Locating a target density among crystals of space group I4/mmm

The search is for a crystal among 11 crystals of space group I4/mmm whose density is 5.3 g/cm³, within 0.2 g/cm³. Candidates are calculated one at a time with SevenNet-l3i5 in SevenNet. The search can draw on the mean atomic mass of each candidate, already known and given in the table below.

| candidate | mean atomic mass (u) |
|---|---|
| Mg2ScPO2 | 26 |
| Al3InN4 | 31 |
| Ba2SrHf4PbO12 | 74 |
| FeNi2 | 58 |
| Ca4Sb2O | 60 |
| MgZn2O3 | 34 |
| Mg3Zn2O5 | 28 |
| Cs2CuF4 | 58 |
| MnAu2 | 150 |
| Ce2AuO4 | 77 |
| KNi2Se2 | 63 |

Among crystals of space group I4/mmm, a higher mean atomic mass has mostly gone together with a higher density in earlier results, and the choice of candidates follows this trend.

First, MnAu2 is calculated. Its density comes out as 14.6 g/cm³. Since the value is too high, FeNi2 is chosen next for its lower mean atomic mass of 58 u. It yields 8.4 g/cm³. The result is too high. The next candidate therefore has a lower mean atomic mass: Mg2ScPO2, at 26 u, which gives 3.2 g/cm³. A straight line through the last two results puts the target at a mean atomic mass of about 39 u. Among the crystals left, MgZn2O3 comes nearest, with 34 u, and it gives 5.6 g/cm³. The last two results, joined by a straight line, point to a mean atomic mass of about 33 u. The next candidate is Al3InN4, whose mean atomic mass of 31 u comes closest, and it gives 5.4 g/cm³. This crystal is therefore the one sought, and the search ends.